This report covers a search among 14 films that contain niobium for an ionisation energy of 7.406 eV within 0.100 eV. Each candidate is calculated separately with PBEsol in GPAW. Table of band gaps for all candidates, taken from earlier calculations:

| candidate | crystal structure | film | band gap (eV) |
|---|---|---|---|
| NbBiTe4(100) | Pmn2_1 | 7.6 Å | 0.3 |
| LaNbO4(001) | I4_1/a | 11.5 Å | 3.9 |
| NbSi2BiO8(100) | I-4m2 | 10.2 Å | 1.7 |
| Ta2NbN5(001) | – | 10 Å, Nb at the surface | 1.2 |
| TaNbAg2O6(11-20) | R-3 | 5.5 Å | 2.3 |
| YNbO4(010) | C2/c | 10.9 Å | 3.4 |
| NbPO5(100) | P4/nmm | 16.1 Å | 2.4 |
| LiNbS3(11-20) | R-3 | 9.2 Å | 0.8 |
| ScNbO4(100) | Pmn2_1 | 8.5 Å | 2.5 |
| Nb2SeCO2(100) | P2_1 | 10.9 Å | 0.6 |
| LuNbO4(001) | P2/c | 5.2 Å | 4.0 |
| Ba2LaNbO6(010) | C2/m | 6.1 Å | 2.4 |
| NbAlO4(100) | C2/m | 5.8 Å | 3.7 |
| NbInO4(001) | P2/c | 10.3 Å | 2.7 |

In earlier results for films that contain niobium, band gaps and ionisation energies mostly moved in the same direction: a larger band gap, a higher ionisation energy. This trend guides the selection here. Starting with ScNbO4(100), the calculated ionisation energy is 5.817 eV. Below target. The next candidate, LuNbO4(001), has a larger band gap of 4.0 eV and returns 7.340 eV. LuNbO4(001) gives 7.340 eV, which is within tolerance. The search is complete after two runs.